Which of 12 crystals of space group P2/m that contain oxygen has a lattice parameter b of 3.12 Å, to within 0.02 Å? The lattice parameter b is calculated with LDA in VASP, one candidate at a time.

Each candidate's mean atomic mass is known beforehand. The values are as follows.

| candidate | mean atomic mass (u) |
|---|---|
| ZrHf3O8 | 62.9 |
| LaYCu2O4 | 52.4 |
| ScInCu2O4 | 43.9 |
| TiIr3O8 | 62.7 |
| HfSi3O8 | 32.6 |
| Mg4ZnCdO6 | 30.9 |
| GaInCu2O4 | 47.0 |
| HfNbV2O8 | 41.8 |
| Mg4CdHgO6 | 42.2 |
| Si3GeO8 | 23.7 |
| ZrSi3O8 | 25.3 |
| Mg4CdNiO6 | 30.4 |

Among crystals of space group P2/m that contain oxygen, a higher mean atomic mass has mostly gone with a larger lattice parameter b in earlier results. The search uses this as a guide, within crystals of space group P2/m that contain oxygen.

LaYCu2O4 is calculated first and gives 3.63 Å.

Above the target, so the search moves to a lower mean atomic mass. Si3GeO8, with 23.7 u, gives 2.73 Å.

A straight line through the two latest results meets the target at a mean atomic mass of about 36.1 u. HfSi3O8 (32.6 u) is the nearest still untried, and it gives 2.80 Å.

Too low. The next candidate should have a higher mean atomic mass, so GaInCu2O4 (47.0 u) is tried. It gives 3.10 Å.

This is the crystal in question, and the search ends.